To find the share of Pt replaced by Au that brings the lattice parameter a of HgPt2Se3 (P-3m1) to 7.531 Å (tolerance 0.010 Å), we ran a series of MACE-MPA-0 calculations in MACE 0.3.16. Within this study, runs can be made at 0, 8.33, 12.5 and 25 % and at no other setting.

Our initial setting of 12.5 % gives 7.619 Å.

To establish a direction after this too-high value, we calculated at 8.33 %, obtaining 7.598 Å.

Moving further in the same direction, to 0 %, yields 7.533 Å.

This lies within the tolerance, and the search for 7.531 Å ended after three runs.

A full record of the runs, kept in the order of execution, is given in the table below.

| share replaced (%) | a (Å) |
|---|---|
| 12.5 | 7.619 |
| 8.33 | 7.598 |
| 0 | 7.533 |